Using PET-OMAD-S+D3(BJ) in UPET, we search for the strain along [100] under uniaxial stress at which the mean nearest-neighbour distance of ZnCdF4 (Cmmm) equals 2.042 Å to within 0.001 Å. The calculations, however, can be carried out only at -3, -2, -1 and 0 %, so any answer has to come from among these settings.

The first run, at 0 %, gives 2.053 Å. To correct a value that is too high, we use the fact that stretching a crystal usually moves its atoms apart. It points to -2 % as the next setting, for which we find 2.042 Å. This meets the target of 2.042 Å within the tolerance, which brings the search to an end.